# Selecting from crystals that contain niobium by elastic constant C44

Which of 11 crystals that contain niobium has an elastic constant C44 of 186.41 GPa, within 7.00 GPa? The elastic constant C44 is calculated with PET-MAD-S 1.6 in UPET 0.3.1, one candidate at a time.

Known values of the mean nearest-neighbour distance, from earlier calculations, are listed for each candidate below.

```
candidate    structure  mean nearest-neighbour distance (Å)
ZrNbRuC          P-6m2                                2.367
NbCu3S4          P-43m                                2.327
TaNbGe2         P4/mmm                                2.611
Nb2Mo2Si7Ge       P4mm                                2.600
YNbCu2Si4         P4mm                                2.522
Ta4Nb3C7          R-3m                                2.229
TiNbRu2         P4/mmm                                2.712
HfNbCN            P3m1                                2.241
ZrTaNb4N6         P3m1                                2.207
TiNbSi            P3m1                                2.538
Ta4NbC5           R-3m                                2.228
```

Among crystals that contain niobium, a larger mean nearest-neighbour distance mostly goes with a lower elastic constant C44, according to earlier results. The search uses this as a guide.

The first candidate is Ta4NbC5. Its elastic constant C44 comes out as 200.23 GPa. The value lies above the target, so the next candidate needs a larger mean nearest-neighbour distance. HfNbCN, with 2.241 Å, gives 142.23 GPa. The result is below the target. A crystal with a smaller mean nearest-neighbour distance is next, Ta4Nb3C7 at 2.229 Å, and it gives 191.27 GPa. This crystal meets the target, which ends the search after three runs.